I searched 11 crystals of four elements for one with a minimum direct gap of 2.151 eV, allowing 0.100 eV either way. The minimum direct gap of each candidate came from a separate PBE calculation in CP2K 2026.2.

The table below lists the formation energy for each candidate, as known from earlier calculations.

| candidate | formation energy (eV/atom) |
|---|---|
| LuAlGa2Se6 (R3) | -0.8113 |
| Ba2SrTi3O9 (Amm2) | -3.1175 |
| LiRePb2O6 (Fm-3m) | -1.5625 |
| TiSiPb2O6 (P4/mmm) | -2.0472 |
| LaTiNO2 (I2_12_12_1) | -2.6933 |
| LuNbPb2O6 (Fm-3m) | -2.2199 |
| Y2TaNbO8 (C2) | -3.2431 |
| Sc2TaNbO8 (C2) | -3.1175 |
| CaTi2PbO6 (I4mm) | -2.7150 |
| Si2GeSnO8 (R3m) | -1.8900 |
| BaSr2Sn3O9 (P4/mmm) | -2.0360 |

The choice is guided by earlier results for crystals of four elements: in those, a higher formation energy mostly came with a smaller minimum direct gap.

I started with TiSiPb2O6, which gives 1.369 eV.

That is too low, so the next candidate should have a lower formation energy: CaTi2PbO6, with a formation energy of -2.7150 eV/atom. It gives 2.210 eV.

That is close enough to 2.151 eV, so the search stops with this crystal.